Screening crystals of space group Fm-3m that contain iron for a target maximum atomic spin moment

The task was to identify which of 10 crystals of space group Fm-3m that contain iron has a maximum atomic spin moment of 2.5 μB within 0.1 μB. The maximum atomic spin moment was computed successively for individual candidates with r2SCAN+rVV10 in VASP 6.6.1. These calculations were performed on structures relaxed earlier with PBEsol.

Earlier calculations provide the density of states near the Fermi level for all candidates, as summarised below.

| candidate | DOS within 0.2 eV of the Fermi level (states/eV per atom) |
|---|---|
| La2AlFeS6 | 0.45 |
| Sr2FeMoSe6 | 0.70 |
| Ba2FeWO6 | 0.21 |
| AlFe3 | 0.90 |
| Sr2FeMoO6 | 0.16 |
| Fe2SnPbO6 | 0.29 |
| Fe3Si | 0.68 |
| Fe3Rh | 0.32 |
| Fe3Sn | 0.80 |
| La2AlFeSe6 | 0.55 |

For crystals of space group Fm-3m that contain iron, earlier results indicate that the maximum atomic spin moment is mostly smaller where the density of states near the Fermi level is higher. The search made use of this relation. For Sr2FeMoO6, the first candidate, the calculation yields 3.9 μB. As the result exceeds the target, we turned to a crystal with a higher density of states near the Fermi level, namely AlFe3 (0.90 states/eV per atom), which yields 2.5 μB. The result lies within the tolerance, and this crystal is therefore the one sought.